### Searching among crystals that contain manganese for a prescribed density

Which of 12 crystals that contain manganese has a density of 5.154 g/cm³, within 0.400 g/cm³? Calculations with CHGNet 0.3.0 in the chgnet package answer this, one candidate at a time. The candidates are listed below together with their mean atomic mass, which is known already.

```
candidate           mean atomic mass (u)
MnGaPt2 (Heusler)                    129
NaMnO2 (C2/m)                         27
Li2MnF5 (C2/c)                        20
Mn3O4 (F-43m)                         33
MnGe2 (I4/mcm)                        67
MnAl (CsCl type)                      41
CaMn2Ge2 (I4/mmm)                     59
MnPt3 (Cu3Au type)                   160
MnCu2SnSe4 (I-42m)                    77
MnFe2BiO6 (R3)                        47
MnGaNi2 (I4/mmm)                      61
TiMnO3 (R3c)                          30
```

Previous calculations on crystals that contain manganese indicate that the density is mostly higher where the mean atomic mass is higher. This relation, limited to crystals that contain manganese, is used to choose the next candidate.

1. We begin with TiMnO3, for which the calculation gives 4.523 g/cm³.
2. Being too low, this points towards a higher mean atomic mass. The candidate Mn3O4, with a mean atomic mass of 33 u, gives 4.604 g/cm³.
3. As the last result is too low, we move to MnAl, whose mean atomic mass is higher at 41 u, and obtain 5.271 g/cm³.

That agrees with 5.154 g/cm³ within the tolerance, so this crystal is the one we were looking for.